## Tuning the pressure to reach a chosen volume per atom for TiS2 (CdI2 type)

Task: find the pressure that gave TiS2 (CdI2 type) a volume per atom of 12.99 Å³, to within 0.30 Å³. The calculations were done with r2SCAN+rVV10 in the unnamed plane-wave code. The available settings were -1, 0, 1.8, 4.2, 9, 18, 30, 45 and 60 GPa, and no calculations were made between or beyond them.

A first run was made at 0 GPa. It gave 19.27 Å³. At this stage the value was too high. It is known that pressure lowers the volume per atom. The search therefore continued with 1.8 GPa, and the result was 18.43 Å³. Drawing a straight line through the last two results, we estimated the target at about 13.5 GPa. We ran at 9 GPa, the nearest available setting, and obtained 16.61 Å³.

A straight line through the last two runs reached the target at about 23.3 GPa. The nearest available setting was 18 GPa, which gave 15.29 Å³. From the last two runs, a linear estimate put the target at about 33.7 GPa. The nearest setting we could use was 30 GPa. It gave 14.06 Å³. The linear estimate from the last two runs was about 40.4 GPa. The closest setting available was 45 GPa, and it gave 12.97 Å³. This fell within the tolerance, so the search was complete after six runs.